### Screening of crystals that contain yttrium for a target effective hole mass

Among 9 crystals that contain yttrium, a crystal with an effective hole mass of 0.521 mₑ within 0.090 mₑ is sought. The effective hole mass is calculated for one candidate at a time, with LAK in VASP 6.6.1. The band gap of each candidate is known from earlier calculations and is listed below.

```
candidate         band gap (eV)
LuYF6 (P2/m)               7.83
KYHf2O6 (Amm2)             4.68
YScIn2N4 (Cm)              1.78
KYTi2O6 (Amm2)             2.55
YScH6O6 (P-6)              4.42
Y3Al2InN6 (P31m)           1.77
KYSn2O6 (Amm2)             2.49
YAlN2 (P4/mmm)             0.92
YSc2InN4 (P2/m)            1.44
```

The choice is guided by earlier results for crystals that contain yttrium, in which a larger band gap mostly came with a larger effective hole mass.

Calculation of the first candidate, YScH6O6, yields 1.140 mₑ.

With the result too high, KYTi2O6 is calculated next, as its band gap of 2.55 eV is smaller. The value obtained is 1.342 mₑ.

The value obtained for KYTi2O6 moved in the wrong direction, so the band gap alone does not decide the outcome. Further candidates are calculated. A smaller band gap is sought because the last value is too high. The candidate YAlN2 (0.92 eV) is taken and gives 0.296 mₑ.

The last two results, joined by a straight line, point to a band gap of about 1.27 eV. The candidate YSc2InN4, with 1.44 eV, lies closest and gives 0.478 mₑ.

The crystal sought is thereby found, and no further candidates are examined.